## Finding the strain along [110] under uniaxial stress that gives SiGe (zinc blende) a chosen volume per atom

The strain along [110] under uniaxial stress is varied for SiGe (zinc blende). The aim is a volume per atom of 21.332 Å³, with a tolerance of 0.010 Å³. Quantum ESPRESSO computes each run with PBEsol. Only the following settings can be computed: 0, +0.75, +1.5 and +2.25 %.

The search begins at 0 %. This gives 21.245 Å³. The value so far is too low. We know that stretching a crystal usually gives it more volume. The next setting is therefore +1.5 %. It gives 21.427 Å³.

A linear estimate puts the target at about +0.72 %. The closest setting we can use is +0.75 %. This yields 21.334 Å³. This matches the target of 21.332 Å³ within the tolerance. The search ends after three runs.

The table lists every run described above, in the order in which it was made.

| strain (%) | volume per atom (Å³) |
|---|---|
| 0 | 21.245 |
| 1.5 | 21.427 |
| 0.75 | 21.334 |